I want to find which of the 10 crystals of space group I-42m that contain arsenic reaches a Young's modulus of 88 GPa, within 1 GPa. To answer this I calculate one candidate at a time with PBEsol in GPAW. Earlier calculations give the formation energy for each candidate, as follows.

```
candidate	formation energy (eV/atom)
In2CdSiAs4	-0.15
Al4Sb2AsP	-0.27
Ga2CdSnAs4	-0.18
In4AsP3	-0.22
In4SbAs2P	-0.17
Ga2CdPbAs4	-0.10
Al4AsP3	-0.54
Ga2CdGeAs4	-0.18
Ga2CdSiAs4	-0.20
Al4SbAs2P	-0.37
```

Earlier results for crystals of space group I-42m that contain arsenic show that those with a higher formation energy mostly have a lower Young's modulus. This relation guides the choice among the candidates.

Starting with Al4SbAs2P, I obtain a Young's modulus of 96 GPa. The value lies above the target, which points to a higher formation energy. The next candidate is Al4Sb2AsP, with −0.27 eV/atom, and it yields 88 GPa. The result meets the target value 88 GPa, so this is the crystal I was looking for.